Which of 13 crystals of space group Pm-3m has a volume per atom of 11.7 Å³, within 0.8 Å³? We calculate the volume per atom with SevenNet-0+D3(BJ) in SevenNet 0.13.0, one candidate at a time.

For every candidate, we already know the mean atomic mass, listed here:

```
candidate,mean atomic mass (u)
Ca3SiO,33
YAl3N4,28
YGa3N4,44
Ca3PbO,69
SrB6,22
YIn3N4,61
Cs3RbH4,61
Ti3InN,54
Ca3GeO,42
Na3LiF4,19
CsRb3H4,49
Cs3TeF,109
Ca3SnO,51
```

The choice follows a trend from earlier results for crystals of space group Pm-3m: those with a higher mean atomic mass mostly have a larger volume per atom.

1. Starting with Ti3InN, we find a volume per atom of 14.3 Å³.
2. The result lies above the target. We therefore turn to CsRb3H4, whose mean atomic mass of 49 u is lower, and obtain 28.2 Å³.
3. CsRb3H4 does not follow the rule of thumb: its result lies further from the target, so more than the mean atomic mass matters. Since the value is too high, we choose Na3LiF4, with a lower mean atomic mass of 19 u. The calculation gives 11.5 Å³.

With this result, the search has found the crystal it needs.